Among 9 crystals of the CsCl type, the aim was to find one with a maximum zone-centre phonon frequency without LO shift of 132.97 cm⁻¹, within 6.00 cm⁻¹. Each candidate was calculated separately with PBEsol in VASP 6.6.1. For each candidate, the bulk modulus was known from earlier calculations. The values were as follows.

```
candidate  bulk modulus (GPa)
ZrOs                    228.7
GdZn                     61.7
KCl                      22.1
LiPb                     36.5
ZnAg                    114.3
NbMo                    234.4
AlIr                    249.2
KI                       14.7
MgSc                     52.1
```

Among crystals of the CsCl type, a higher bulk modulus had mostly come with a higher maximum zone-centre phonon frequency without LO shift in earlier results, so this trend was followed when picking candidates.

The search began with ZnAg. Its maximum zone-centre phonon frequency without LO shift came out as 160.02 cm⁻¹. The value was too high. The next candidate therefore had a lower bulk modulus: GdZn, with 61.7 GPa, which gave 135.01 cm⁻¹. This was the crystal that was being looked for, so the search ended.